Here is a search problem. For LiGaO2 (P4/mmm), at which strain along [001] under uniaxial stress does the mean nearest-neighbour distance come to 1.8897 Å within 0.0030 Å? The runs use SevenNet-l3i5 in SevenNet. Keep in mind that results can be obtained for -3, -2, -1 and 0 % only, so those are the settings we can check.

Run one is at 0 % and yields 1.9284 Å.

The current value is too high, and stretching a crystal usually moves its atoms apart. Both together point to -2 % as the next setting. Running it gives 1.8898 Å. The result falls within the tolerance, so the search is finished after two runs.